Here the question is which of 13 crystals that contain tin gives a mean nearest-neighbour distance of 2.8211 Å. A deviation of 0.0400 Å is allowed. The mean nearest-neighbour distance is calculated candidate by candidate, using PET-OMat-S in UPET 0.3.1. Each candidate comes with a known mean atomic mass. The values are listed here.

```
candidate	mean atomic mass (u)
SnGeSiC (R3m)	58
LiTiSnBiO6 (R3)	48
MnCo2Sn (Heusler)	73
SnP (NiAs type)	75
Si5Sn (I-4m2)	43
SiSn (Cm)	73
Sn6Te3Se2S (C2/m)	107
Si5Ge2Sn5 (P3m1)	73
Cu2AuSn (Pmmn)	111
Si3GeSn2 (Imm2)	66
MgSnO2 (Imma)	44
SnPb4Te5 (R-3m)	159
CuSn2 (fluorite)	100
```

Earlier results for crystals that contain tin show a trend. Those with a higher mean atomic mass mostly have a larger mean nearest-neighbour distance. This guides the choice. Si3GeSn2 is calculated first. The result is 2.5241 Å. This lies below the target. A higher mean atomic mass should help. CuSn2 is taken next, with a mean atomic mass of 100 u. The result is 2.8138 Å. The value lies within the tolerance. The crystal we wanted has been found.